Goal of this workflow: a maximum atomic spin moment of 1.78 μB (within 0.01 μB) for HfNb2VO8 (Cmmm), reached by adjusting the strain along [001] under uniaxial stress. Each run is an optB86b-vdW calculation in VASP 6.6.1. We started from structures that had been relaxed with PBEsol. Only the following settings are available for runs: -0.8, 0, +0.8 and +1.6 %.

We start at 0 % and get 1.75 μB.
This is too low. To find out which way the value moves, we make a second run at +0.8 % and get 1.78 μB.
This meets the target within the tolerance. The search took two runs in total.